## Finding the share of As replaced by P that gives InAs (zinc blende) the wanted maximum zone-centre vibration frequency

I want to find the share of As replaced by P at which InAs (zinc blende) has a maximum zone-centre vibration frequency of 294.77 cm⁻¹, to within 3.00 cm⁻¹. The runs use PBE in GPAW. The calculations can be set up at 0, 25, 50, 75 and 100 %, and at no other settings.

First run: at 0 %, the value is 200.00 cm⁻¹. Only one direction is open now. The first run used the setting at the edge of the range and fell short, so the next run uses 25 %. Its result is 282.52 cm⁻¹. That moved toward the target without reaching it. Going further, to 50 %, gives 293.07 cm⁻¹. This lies within the tolerance of the target, so the search ends here.